### Determining the pressure needed for a given lattice thermal conductivity at 300 K of MgBe2N2 (P-3m1)

In this example we ask at which pressure the lattice thermal conductivity at 300 K of MgBe2N2 (P-3m1) reaches 47 W/(m K), within 1 W/(m K). We answer the question with calculations using PBEsol in VASP 6.6.1. The calculations can be carried out only at the following settings: 0, 1.5, 3 and 4.5 GPa.

Our starting point is 0 GPa, which gives 41 W/(m K). With the first run at an end of the range and its result too low, the remaining candidates lie on one side. 1.5 GPa is run next and gives 43 W/(m K). A straight line through the last two results reaches the target at about 4.5 GPa. The nearest available setting is 4.5 GPa, which gives 48 W/(m K). With this result the target is met within the tolerance. In total the search required three runs.